The task is to find which of 10 films that contain aluminium has an electron affinity of 4.319 eV, within 0.040 eV. For this, the electron affinity of one candidate after another is calculated with PBEsol, using VASP. A different method, PBE, had been used to relax the crystal structures before these calculations were made. The band gap of each candidate is known from earlier calculations and is listed in the following table.

| candidate | crystal structure | film | band gap (eV) |
|---|---|---|---|
| GaAlAs2(11-20) | R3m | 10.2 Å | 0.770 |
| AlCuO2(11-20) | P6_3/mmc | 7.2 Å | 1.470 |
| AlAgO2(11-20) | R-3m | 8.7 Å | 1.363 |
| AlGa2SbAs2(11-20) | P3m1 | 4.2 Å | 1.460 |
| Al3Ga2As5(11-20) | R3m | 8.1 Å | 1.046 |
| AlAgSe2(110) | I-42d | 4.3 Å | 2.565 |
| Ga3AlAs4(010) | Cm | 10.2 Å | 1.219 |
| AlInAsP(11-20) | R3m | 10.3 Å | 0.880 |
| AlHO2(110) | Pnma | 4.1 Å | 3.923 |
| Al2Ga3P5(100) | I-4m2 | 7.8 Å | 1.243 |

The choice of candidates can be guided by earlier results for films that contain aluminium. In those, the electron affinity was mostly smaller when the band gap was larger.

The calculation is first made for Al3Ga2As5(11-20), giving 4.182 eV. The value is too low. The next candidate is therefore GaAlAs2(11-20), whose band gap of 0.770 eV is smaller, and 4.392 eV is found for it. If a straight line is drawn through the last two results, the target is expected at a band gap of about 0.866 eV. The closest candidate left is AlInAsP(11-20) (0.880 eV), for which 4.325 eV is obtained. This result lies within the tolerance, and the search among the crystals is stopped here after three runs.